We search 12 crystals of three elements for one with an elastic constant C33 of 214.58 GPa to within 10.00 GPa, running PET-OMAD-S calculations in UPET one candidate at a time. Here is the volume per atom of each candidate, as found in earlier calculations.

```
candidate	structure	volume per atom (Å³)
Zn4Te3Se	P-4m2	26.54
Ti2NbRu3	P4/mmm	14.55
Al3SbAs2	I-4m2	24.86
CuInS2	P-4m2	20.77
TlBiSe2	R-3m	28.62
SiSn3C6	R3m	13.06
ZnGa2Te4	I-4	29.53
La2Pd3Pt3	P-4m2	17.75
Al2CS	R-3m	12.01
CaLiSn	P6_3/mmc	25.45
Ta4VC5	I4/mmm	10.60
NaMgSb	P4/nmm	26.96
```

In earlier results for crystals of three elements, volume per atom and elastic constant C33 mostly move in opposite directions: a larger volume per atom tends to mean a lower elastic constant C33.

The first candidate is Al3SbAs2, with an elastic constant C33 of 87.63 GPa. That is too low, so the next candidate should have a smaller volume per atom: CuInS2, with 20.77 Å³. It gives 89.80 GPa. We need to go up, so we try a smaller volume per atom: Ti2NbRu3 at 14.55 Å³, which gives 339.11 GPa. A straight line through the last two results puts the target at a volume per atom of about 17.66 Å³. Of the crystals left, La2Pd3Pt3 comes nearest, at 17.75 Å³, and gives 208.86 GPa. That lies close enough to 214.58 GPa, so this is the crystal the search was meant to find.